The task is to find, among 10 crystals that contain arsenic, a crystal with a mean nearest-neighbour distance of 2.61 Å. The tolerance is 0.01 Å. The calculations use PBEsol in Quantum ESPRESSO 7.5, one candidate at a time. The table below lists the mean atomic mass of each candidate. These values are already known.

| candidate | mean atomic mass (u) |
|---|---|
| MgSiAs2 (P3m1) | 50.6 |
| Mg4AsI5 (P-62m) | 80.7 |
| Al2GaAs2P (P3m1) | 50.8 |
| PdAsSe (P2_13) | 86.8 |
| Tl4AsF (R-3m) | 151.9 |
| GaIn5Sb3AsP2 (Pm) | 95.5 |
| Al2Ga4AsP5 (Pmm2) | 46.9 |
| Ga2InAsP2 (P3m1) | 65.2 |
| Ga2In2AsP3 (Pmm2) | 67.1 |
| Al3InAs4 (P-43m) | 61.9 |

Among crystals that contain arsenic, a higher mean atomic mass mostly goes with a larger mean nearest-neighbour distance. Earlier results show this. We use it to choose the next candidate.

1. First, Al2GaAs2P is calculated. Its mean nearest-neighbour distance is 2.41 Å.
2. The value lies below the target. So the next candidate should have a higher mean atomic mass. We take GaIn5Sb3AsP2, whose mean atomic mass is 95.5 u. The result is 2.61 Å.

This is within the tolerance of the target. This crystal is the one we were looking for.